Which biaxial strain in the (0001) plane brings Cd2I3Cl (R-3m) to the wanted volume per atom

The question was at which biaxial strain in the (0001) plane the volume per atom of Cd2I3Cl (R-3m) reaches 33.549 Å³, within 0.050 Å³. I answered it with vdW-DF-cx calculations in SIESTA 5.4.2. Runs are possible at -0.8, 0, +0.8 and +1.6 % and at no setting in between.

At −0.8 %, the first result was 33.190 Å³.

With the current value too low, and given that stretching a crystal usually gives it more volume, the sensible next step was 0 %. It produced 33.532 Å³. With that, the target of 33.549 Å³ is met within the tolerance, and the search is done.